Among 13 crystals that contain selenium, a crystal is sought whose band gap equals 2.571 eV, within 0.070 eV. Each candidate is calculated in turn with B3PW91 in PySCF 2.15.1. The crystal structures were relaxed beforehand with PBE. Known values of the mean atomic mass for all candidates appear in the table below.

```
candidate,structure,mean atomic mass (u)
ZnSe,zinc blende,72.2
Pb2SeS,Pmmn,131.4
HgCdSe2,R3m,117.7
Pb2SeS,P4/mmm,131.4
SnPbSeS,R3m,109.2
Al2CuAgSe2S2,P1,55.9
Zn3Te2Se,P3m1,88.4
Cd2TeSe,P3m1,107.8
Cd4Te2SeS,Pm,102.0
InSbSe2,P3m1,98.6
ZrSe2,P4_2/nmc,83.1
Hg2Pb2Se3S,Pm,135.6
AlCuSeS,Cc,50.4
```

Previous results show a trend within crystals that contain selenium: a higher mean atomic mass mostly goes with a smaller band gap. The search uses this to choose.

The first candidate is ZnSe, with a calculated band gap of 2.425 eV.

Too low a result leads to Al2CuAgSe2S2, a candidate with a lower mean atomic mass (55.9 u). The calculation gives 2.526 eV.

With this value inside the tolerance, the search is complete after two runs.